Which of 8 crystals of three elements has an effective electron mass of 1.020 mₑ, within 0.020 mₑ? The effective electron mass is calculated with r2SCAN+rVV10 in VASP 6.6.1, one candidate at a time. All structures had been relaxed with LDA before these calculations. The table lists the band gap of each candidate, taken from earlier calculations.

```
candidate,band gap (eV)
MgPbS2 (R3m),1.365
In3AsP2 (P6_3mc),0.859
GaAlSb2 (Cm),0.660
GdScO3 (P3m1),3.979
MgGeN2 (Pna2_1),3.494
Al2CdTe4 (I-4),2.022
Al4AsP3 (Amm2),1.562
In4AsP3 (Amm2),0.940
```

In earlier results for crystals of three elements, the band gap and the effective electron mass mostly rise together: a larger band gap comes with a larger effective electron mass. The search uses this. For the first candidate, Al4AsP3, the calculated effective electron mass is 0.300 mₑ. A value below the target calls for a larger band gap. The choice is GdScO3, whose band gap is 3.979 eV, and its result is 1.008 mₑ. This is the crystal sought. The search ends after two runs.